**Finding the pressure that gives AlCuI3Br (Cm) a prescribed lattice parameter c**

For AlCuI3Br (Cm), the lattice parameter c depends on the pressure. The aim is to find the setting that gives 6.9851 Å within a tolerance of 0.0070 Å, and PBE+D3(BJ) calculations in VASP are used for this. It is assumed that runs are possible at 0, 0.5, 1 and 1.5 GPa and at no other settings.

At 1 GPa, the calculation yields 6.8843 Å. It is known that pressure usually shortens the lattice parameters. With the current value too low, the setting is therefore moved to 0.5 GPa, and 6.9323 Å is obtained. If the last two points are joined by a straight line, the target is met at roughly -0.05 GPa. At 0 GPa, the nearest setting that can be used, the result is 6.9855 Å. Since this lies within the tolerance, no further run is needed.